Which of 14 crystals of space group R-3m reaches an effective electron mass of 0.557 mₑ, to within 0.030 mₑ? Candidates are calculated in turn with optB88-vdW in CP2K.

Earlier calculations give the minimum direct gap of each candidate, listed in the table below.

```json
[
  {"candidate": "HfGeN2", "minimum direct gap (eV)": 1.41},
  {"candidate": "MgCN2", "minimum direct gap (eV)": 4.62},
  {"candidate": "Sr2PCl", "minimum direct gap (eV)": 1.47},
  {"candidate": "LiAlS2", "minimum direct gap (eV)": 3.09},
  {"candidate": "NaInO2", "minimum direct gap (eV)": 1.93},
  {"candidate": "LaTlTe2", "minimum direct gap (eV)": 1.62},
  {"candidate": "PbBi2Te4", "minimum direct gap (eV)": 0.54},
  {"candidate": "CsBiS2", "minimum direct gap (eV)": 1.54},
  {"candidate": "CaCN2", "minimum direct gap (eV)": 4.31},
  {"candidate": "LaTlSe2", "minimum direct gap (eV)": 2.05},
  {"candidate": "CsLaTe2", "minimum direct gap (eV)": 1.98},
  {"candidate": "ScInN2", "minimum direct gap (eV)": 1.33},
  {"candidate": "NaInSe2", "minimum direct gap (eV)": 1.01},
  {"candidate": "LaTlS2", "minimum direct gap (eV)": 2.45}
]
```

Earlier results show a trend among crystals of space group R-3m: the minimum direct gap and the effective electron mass mostly rise together, so a larger minimum direct gap points to a larger effective electron mass. The candidates are chosen accordingly.

1. The search opens with ScInN2, at 0.396 mₑ.
2. This is too low, so a crystal with a larger minimum direct gap is next: CsLaTe2, with 1.98 eV. It gives 0.558 mₑ.

This crystal meets the target of 0.557 mₑ, so the search ends after two runs.